### Finding the biaxial strain in the (0001) plane that gives Sn2SeS3 (P3m1) a chosen strain normal to the plane

The question here is at which biaxial strain in the (0001) plane the strain normal to the plane of Sn2SeS3 (P3m1) reaches -0.8 %, to within 0.1 %. We answer it with PBE+D3(BJ) calculations in GPAW. The available settings are -1, -0.5, +0.5 and +1 %. Any answer therefore has to be one of these values.

The first run, at +0.5 %, gives -0.4 %. The result so far is too high. Since a crystal that is stretched in a plane usually gets thinner across it, the next setting should lie on the side that corrects this, so we ran +1 %, which gave -0.8 %. This result meets the target within the tolerance, so we stopped the search at this point.